Calculations with SevenNet-l3i5 in SevenNet 0.13.0 were used to find the share of As replaced by Sb at which the volume per atom of PbAs2O6 (P-31m) is 15.0 Å³, within 0.1 Å³. The setting can only take the values 0, 25, 50, 75 and 100 %.

A first run at 100 % yields 15.3 Å³. Too high at the extreme setting means the remaining settings are all on one side. The next run uses 50 % and returns 14.3 Å³.

Fitting a line through the last two results puts the target near 85 %. I ran the nearest setting, 75 %: 14.8 Å³. No setting hits the target. 75 % and 100 % are neighbours and bracket 15.0 Å³, but neither result is within the tolerance. The closest is 75 %, at 14.8 Å³. Linear interpolation between the two puts the target at about 85 %.

The table below lists every run from this procedure in the order it was carried out.

```
share replaced (%)  volume per atom (Å³)
100                                 15.3
50                                  14.3
75                                  14.8
```